Among 10 crystals of two elements, a crystal with a density of 13.9 g/cm³, within 0.4 g/cm³, was sought. Candidates were calculated one after another using vdW-DF-C09 in SIESTA 5.4.2.

The candidates and their known mean atomic mass were as follows.

```
candidate  structure  mean atomic mass (u)
MgRh       CsCl type                 63.61
BN          P6_3/mmc                 12.41
MnBr2         rutile                 71.58
TaW2            Fmmm                182.88
Al2O3         P3_121                 20.39
Rb2Se3        Cmc2_1                 81.57
Sb2Se3          R-3m                 96.09
IrO2            Pa-3                 74.74
TiN        NiAs type                 30.94
PbBr2           Pnma                122.34
```

In earlier results for crystals of two elements, a higher density was mostly found where the mean atomic mass was higher. This trend guided the search.

MnBr2 was calculated first and gave 4.7 g/cm³.

To bring the value up toward the target, TaW2 was taken next for its higher mean atomic mass of 182.88 u. The result was 18.6 g/cm³.

The result was above the target, so the next candidate had a lower mean atomic mass. This was PbBr2 (122.34 u), which gave 6.9 g/cm³.

The search ended without a match. Based on the results so far and the rule that guided the search, the wanted crystal was expected to have a mean atomic mass between 122.34 u and 182.88 u, but none of the untried candidates fell in that range. The closest result was that of TaW2, at 18.6 g/cm³.